The aim is to find, among 12 crystals that contain chlorine, a crystal whose minimum direct gap is 7.32 eV within 0.20 eV. Each candidate is calculated in turn with HSE06@PBE in GPAW. Structure relaxation had been done separately with rev-vdW-DF2.

Below, each candidate is listed with its known mean atomic mass.

```
candidate   structure  mean atomic mass (u)
AgBiTeCl2        Cmcm                103.07
HfCl4            P2/c                 64.06
Tl2ICl           Amm2                142.78
LiCl           I4/mmm                 21.20
ZnPbNCl          P3m1                 80.51
GaInBr2Cl2       C2/m                 69.21
In2NCl         Pmn2_1                 69.77
Ca3SnCl8         P3m1                 43.55
Ge3SnCl8        P-6m2                 51.68
Ge3Cl8         P2_1/c                 45.59
MgCl2       CdI2 type                 31.74
BiSCl          P6_3mc                 92.16
```

We rely on a trend found in earlier results for crystals that contain chlorine. A higher mean atomic mass there mostly comes with a smaller minimum direct gap. This trend informs which candidate to try.

1. For ZnPbNCl, the first candidate, the minimum direct gap is 2.69 eV.
2. The result is below the target. A lower mean atomic mass is chosen next: LiCl, with 21.20 u, which gives 7.20 eV.

This crystal is the one that was sought. Its value matches the target of 7.32 eV within the tolerance.